Matching a wanted net spin moment per atom within crystals that contain tin

The net spin moment per atom should be 0.155 μB, within 0.020 μB. Candidates: 9 crystals that contain tin, calculated in turn with HISS in the unnamed plane-wave code. Each candidate's mean nearest-neighbour distance is already known from earlier calculations, as listed below.

```
candidate          mean nearest-neighbour distance (Å)
FeRu5Sn6 (C2/m)                                 2.6590
VSnO2 (R-3m)                                    2.0998
VSnO4 (Cmmm)                                    1.9262
MnRu5Sn6 (C2/m)                                 2.6770
HfVSn2O8 (Immm)                                 1.9760
VSnO4 (Pmn2_1)                                  1.9133
V6AlSn (Pm-3)                                   2.2907
CoNiPd4Sn2 (Pmmm)                               2.7299
CoRu5Sn6 (C2/m)                                 2.6580
```

In earlier results for crystals that contain tin, mean nearest-neighbour distance and net spin moment per atom mostly rise together: a larger mean nearest-neighbour distance goes with a larger net spin moment per atom. The next candidate is chosen on that basis.

Run 1, CoNiPd4Sn2: 0.239 μB.

To bring the value down, CoRu5Sn6 is chosen for its smaller mean nearest-neighbour distance (2.6580 Å). Result: 0.449 μB.

The rule of thumb fails for CoRu5Sn6: its result moved away from the target. So mean nearest-neighbour distance is not the only factor. The search goes on. To bring the value down, VSnO2 is chosen for its smaller mean nearest-neighbour distance (2.0998 Å). Result: 0.495 μB.

VSnO2 does not follow the trend in mean nearest-neighbour distance and moves away from the target. Proceeding with the remaining candidates. To bring the value down, VSnO4 (Pmn2_1) is chosen for its smaller mean nearest-neighbour distance (1.9133 Å). Result: 0.167 μB.

The result is close enough to 0.155 μB, and the search ends with this crystal.